For CdS (zinc blende), I searched for the biaxial strain in the (111) plane that gives a density of 4.66 g/cm³ within 0.01 g/cm³, using r2SCAN in VASP 6.6.1. Only 0, +1, +2 and +3 % can be run, and nothing in between.

I began at 0 % and got 4.71 g/cm³.
The value so far is too high. Since stretching a crystal usually lowers its density, the next setting to try is +2 %, which gives 4.61 g/cm³.
Fitting a line through the last two results puts the target near +1.0 %. I ran the nearest setting, +1 %: 4.66 g/cm³.
That is close enough to 4.66 g/cm³ to be within the tolerance, so no further runs are needed.

All runs described above, in the order they were made:

| strain (%) | density (g/cm³) |
|---|---|
| 0 | 4.71 |
| 2 | 4.61 |
| 1 | 4.66 |